Search among crystals that contain boron for a target elastic constant C12

This report covers a search among 10 crystals that contain boron for an elastic constant C12 of 67.8 GPa within 7.0 GPa. Each candidate is calculated separately with PET-OMat-S in UPET 0.3.1.

For each candidate, the mean nearest-neighbour distance from earlier calculations is as follows.

```json
[
  {"candidate": "Ga3B2N5", "structure": "I-4m2", "mean nearest-neighbour distance (Å)": 1.77},
  {"candidate": "ZrB", "structure": "rock salt", "mean nearest-neighbour distance (Å)": 2.45},
  {"candidate": "Sc2BN3", "structure": "P-3m1", "mean nearest-neighbour distance (Å)": 2.09},
  {"candidate": "FeCoB2", "structure": "I-4m2", "mean nearest-neighbour distance (Å)": 1.96},
  {"candidate": "Al2B3As5", "structure": "R3m", "mean nearest-neighbour distance (Å)": 2.18},
  {"candidate": "CeYCo6B4", "structure": "P6/mmm", "mean nearest-neighbour distance (Å)": 2.23},
  {"candidate": "Fe5GeB2", "structure": "I4/mcm", "mean nearest-neighbour distance (Å)": 2.11},
  {"candidate": "Ga2InB3N6", "structure": "P3m1", "mean nearest-neighbour distance (Å)": 1.71},
  {"candidate": "Ga2B3SbN6", "structure": "P3m1", "mean nearest-neighbour distance (Å)": 1.71},
  {"candidate": "AlBAs2", "structure": "P3m1", "mean nearest-neighbour distance (Å)": 2.21}
]
```

Among crystals that contain boron, a larger mean nearest-neighbour distance has mostly gone with a lower elastic constant C12 in earlier results, and the search uses this to choose the next candidate.

1. The first candidate is FeCoB2. Its elastic constant C12 comes out as 202.3 GPa.
2. This is too high, so a crystal with a larger mean nearest-neighbour distance is next: CeYCo6B4, with 2.23 Å. It gives 85.4 GPa.
3. The result is too high. ZrB, with a larger mean nearest-neighbour distance (2.45 Å), follows and gives 68.6 GPa.

That matches the target of 67.8 GPa, so this crystal is the one sought. The search is complete after three runs.